The question here is which strain along [100] under uniaxial stress gives TiGeO4 (P2_1/c) a minimum direct gap of 1.466 eV, to within 0.010 eV. Calculations with LDA, run in GPAW, are used to answer it. The geometries come from a prior relaxation with PBEsol, a method other than the one used for the properties. Calculations are available only at the following settings: -4.5, -3, -1.5 and 0 %.

At −1.5 %, the starting point, the calculation gives 1.437 eV. Since the result is too low and the direction of change is not yet known, a second setting, −3 %, is tested. It gives 1.496 eV. The target of 1.466 eV is bracketed by the neighbouring settings −3 % and −1.5 %, but it is reached by neither of them within the tolerance. The smaller deviation belongs to −1.5 %, with 1.437 eV. Drawing a straight line between the two results, the target would lie at about −2.2 %.